Tuning the band gap of In2CdO4 (spinel) by share of In replaced by Ga

Calculations with HSE06@PBE in GPAW 26.7.0 are used to find a suitable share of In replaced by Ga for In2CdO4 (spinel). The target is a band gap of 2.680 eV. The tolerance is 0.040 eV. The structures used here come from a prior relaxation with PBE. Only the settings 0, 25, 50, 75 and 100 % are available for runs.

The search starts at 0 %. The result is 2.283 eV. The first run used the setting at one end of the range, and its value is too low. Only settings on one side of it remain. The next run uses 50 %. It gives 2.452 eV.

The change moved the value toward the target without reaching it. The next run continues in the same direction, at 75 %. It gives 2.690 eV. The result 2.690 eV at 75 % meets the target. In total, three runs were made.